Target: a formation energy of -0.30 eV/atom ± 0.02 eV/atom, among 13 crystals of space group Cm that contain phosphorus. Each formation energy is calculated individually with PBEsol in Quantum ESPRESSO.

For all candidates, the mean atomic mass is known in advance:

```
candidate	mean atomic mass (u)
Ga5SbAs2P2	68.2
Al4In2As5P	61.9
Ga6AsP5	54.0
TaNb3As4P4	73.6
Al2GaIn3As3P3	65.5
Cd4Ge4As3P5	70.0
Al5As3P2	42.2
AlGa2P3	43.2
AlIn4SbAs5P	84.5
ScGa2In3P6	59.6
Ga5As2P3	59.1
Ga3In3As4P2	76.3
Al6GaInAs2P6	42.6
```

Earlier results for crystals of space group Cm that contain phosphorus show that those with a higher mean atomic mass mostly have a higher formation energy. This guides the choice of the next candidate. The first candidate is AlGa2P3, with a formation energy of -0.46 eV/atom. Below the target, so the search turns to a higher mean atomic mass. Ga6AsP5, at 54.0 u, yields -0.39 eV/atom. Joining the last two results by a straight line gives a mean atomic mass of about 67.9 u. Ga5SbAs2P2, with 68.2 u, is nearest among those left and yields -0.29 eV/atom. This is the crystal the search was looking for.